The strain along [001] under uniaxial stress is sought at which Mg3Al2N4 (C2/c) has a volume per atom of 10.952 Å³ within 0.020 Å³. Each run is a PBE calculation in GPAW. Settings other than -3, -1.5, 0, +1.5 and +3 % are not available.

The search begins at 0 %, giving 11.101 Å³. So far the value is too high, and stretching a crystal usually gives it more volume. This points to -1.5 %, which gives 11.020 Å³. A linear estimate from the last two runs puts the target near -2.8 %. The closest setting available is -3 %, which gives 10.940 Å³. The result is within the tolerance, so the search stops here, after three runs.